At which pressure does the band gap of Y2PF3 (Cmmm) come to 0.72 eV, to within 0.01 eV? Calculations with PBEsol in VASP are used to answer this. Calculations are available only at the following settings: 0, 2, 4 and 6 GPa.

Starting at 0 GPa, the value obtained is 0.88 eV. At the extreme setting used first, the value was too high. This leaves only the settings on one side to be tried. The run at 4 GPa gives 0.78 eV. From the last two runs, a linear estimate puts the target at about 6.4 GPa. Of the settings available, 6 GPa lies closest, and there the result is 0.72 eV. With this result inside the tolerance, the search is complete after three runs.